### Matching a required effective hole mass among crystals of three elements

Here the task is to find, among 10 crystals of three elements, a crystal with an effective hole mass of 2.093 mₑ, within 0.070 mₑ. The effective hole mass is calculated in VASP 6.6.1 with PBE+D3(BJ), candidate by candidate.

Previous calculations provide the band gap for all candidates.

| candidate | band gap (eV) |
|---|---|
| Cu2WS4 (I-42m) | 1.396 |
| SiSn3S8 (P-3m1) | 0.907 |
| Be2I3Br (Cm) | 4.077 |
| GaIn3S4 (Pm) | 0.830 |
| AsPO4 (Pnma) | 4.616 |
| ReSeS (P-1) | 1.084 |
| BeGeS3 (R3m) | 0.697 |
| NbGaO4 (P2/m) | 2.441 |
| Pt3SnS8 (P-3m1) | 0.351 |
| AlGaCl6 (C2) | 3.721 |

Among crystals of three elements, a larger band gap has mostly gone together with a larger effective hole mass in earlier results, and the choice of candidates follows this trend.

NbGaO4 is taken first, with a result of 1.318 mₑ.

Too low a result calls for a larger band gap. The choice falls on AlGaCl6, whose band gap is 3.721 eV, and it gives 1.714 mₑ.

To raise the value, a crystal with a larger band gap is needed. AsPO4, with 4.616 eV, gives 3.277 mₑ.

The last two results, joined by a straight line, point to a band gap of about 3.938 eV. The next candidate is Be2I3Br, whose band gap of 4.077 eV comes closest, and it gives 2.116 mₑ.

This crystal is therefore the one sought, and the search ends.